This section determines the share of Sb replaced by Bi that brings the lattice parameter b of Sb2Te3 (single layer) to 11.04 Å, to within 0.02 Å, using PBE as implemented in VASP. Calculations are available only at the settings 0, 25, 50, 75 and 100 %.

A first calculation at 50 % gives a value of 10.93 Å. A second point is needed, as the value is too low but one run cannot show which way to go. At 75 %, the result is 10.98 Å. The last run came closer but fell short, so the setting is moved further, to 100 %. This gives 11.08 Å. The search ends without a suitable setting. The target of 11.04 Å falls between the results for the neighbouring settings 75 % and 100 %, yet both lie outside the tolerance. The nearest result is that of 100 %, at 11.08 Å, and linear interpolation places the target at about 90 %.